### Crystals of space group Pm-3m that contain carbon: identification of a crystal with a target maximum zone-centre phonon frequency without LO shift

This section searches 9 crystals of space group Pm-3m that contain carbon for a maximum zone-centre phonon frequency without LO shift of 424 cm⁻¹, within 5 cm⁻¹. Calculations are done individually with GPAW, using LDA. Values of volume per atom for each candidate, from earlier calculations, are listed below.

| candidate | volume per atom (Å³) |
|---|---|
| YAg3C | 16.295 |
| Lu3PbC | 20.230 |
| Y3TlC | 22.212 |
| Sc3PbC | 17.698 |
| HfAg3C | 15.322 |
| Sc3TlC | 17.595 |
| Lu3TlC | 20.206 |
| Y3PbC | 22.189 |
| Ta3InC | 15.566 |

The selection uses a trend from earlier results for crystals of space group Pm-3m that contain carbon: where the volume per atom is larger, the maximum zone-centre phonon frequency without LO shift is mostly lower.

1. The search starts with Lu3PbC, which gives 469 cm⁻¹.
2. Since the value is above the target, Y3PbC is chosen next for its larger volume per atom of 22.189 Å³. It yields 422 cm⁻¹.

With this result the target of 424 cm⁻¹ is met. This is the crystal sought.